Search over share of I replaced by Te for a target maximum gap near the Fermi level in BiI (C2/m)

Calculations with r2SCAN+D3(BJ) in VASP 6.6.1 determine at which share of I replaced by Te the maximum gap near the Fermi level of BiI (C2/m) comes to 0.43 eV within 0.03 eV. The available settings are limited to 0, 8.33, 12.5 and 25 %.

The search begins at 0 %, which gives 0.97 eV. The result at the extreme setting exceeds the target, which leaves settings on a single side. Of these, 8.33 % is the next to run, and it returns 0.70 eV. From a straight line through the two most recent runs, the target lies at roughly 16.7 %. At 12.5 %, the closest available setting, we find 0.65 eV. The last two runs define a straight line that meets the target at about 30.8 %. We therefore calculate at 25 %, the nearest option, which gives 0.42 eV. This lies within the tolerance of the target, and the search ends here.

The table below lists all runs described above in the order in which we performed them.

| share replaced (%) | max. gap near the Fermi level (eV) |
|---|---|
| 0 | 0.97 |
| 8.33 | 0.70 |
| 12.5 | 0.65 |
| 25 | 0.42 |